Using VASP with PBEsol, we search for the pressure at which the lattice parameter b of ZnAg6Sn (Pmm2) equals 5.779 Å, allowing 0.008 Å. Runs can be performed at 0, 2.5, 5 and 10 GPa, but not at any intermediate setting.

A first run at 0 GPa gives 5.829 Å.

The result so far is too high. Since pressure usually shortens the lattice parameters, we move to 2.5 GPa, which gives 5.778 Å. This matches the target of 5.779 Å within the tolerance, so the search ends.